### A crystal with a specified band gap from among crystals of four elements

We sought which of 10 crystals of four elements has a band gap of 2.8 eV, within 0.1 eV, calculating the band gap one candidate at a time with rev-vdW-DF2 in CP2K. Prior to these calculations, all structures were relaxed with PBEsol. For every candidate, the mean atomic mass was available beforehand and is given below.

```
candidate,mean atomic mass (u)
ZrWMo4N6 (P3m1),62
TaNbAs2P2 (Cm),81
Ba3ZrTi2O9 (P4mm),50
Ta4GeSnC4 (P3m1),96
ZrTaNb2N4 (P-6m2),64
Ba2ZrTiO6 (Amm2),51
Mg3TeSeS (P3m1),52
Ga2Tl2Te3Se (Fmm2),126
Li2WGeTe6 (R3),104
Sn2P2IBr (Cm),84
```

In earlier results for crystals of four elements, crystals with a higher mean atomic mass mostly had a smaller band gap, which guides the selection here.

We began with Li2WGeTe6, whose band gap comes out as 0.0 eV.

Being too low, this led us to a candidate with a lower mean atomic mass, namely Ba2ZrTiO6 (51 u), for which the calculation gives 2.8 eV.

As this value agrees with 2.8 eV within the tolerance, this is the crystal sought, and the search ends here.